We seek the biaxial strain in its plane at which MgSnO2 (single layer) has a film height of 6.88 Å. A deviation of 0.01 Å is accepted. The film height is calculated with PET-MAD-S 1.6, using UPET 0.3.1. Only the settings -2, -1, 0, +1 and +2 % can be computed. Values between them are not available.

A first calculation at 0 % yields 6.71 Å. The value is too low, but one run gives no direction. A further run at -2 % is needed. It yields 6.88 Å. This lies within the tolerance of the target, so the search ends.